At which pressure does the lattice parameter c of Ba3Mg2Bi3 (P-4m2) reach 12.4295 Å, within 0.0700 Å? This is determined by calculations with PET-OMat-S in UPET. Only the settings 0, 1.5, 3, 4.5 and 6 GPa are available for calculation.

Run 1, at 0 GPa: 13.0412 Å. Because pressure usually shortens the lattice parameters, and the value obtained so far is too high, the search was moved to 1.5 GPa. This run gave 12.6149 Å. The value moved toward the target without reaching it. At 3 GPa, further along, 12.2773 Å is obtained. Neither 1.5 GPa nor 3 GPa gives a result within the tolerance, although the target of 12.4295 Å lies between their results and no setting exists between the two. Closest result: 12.2773 Å, for 3 GPa. The target would be reached at about 2.3 GPa on a straight line between the two results.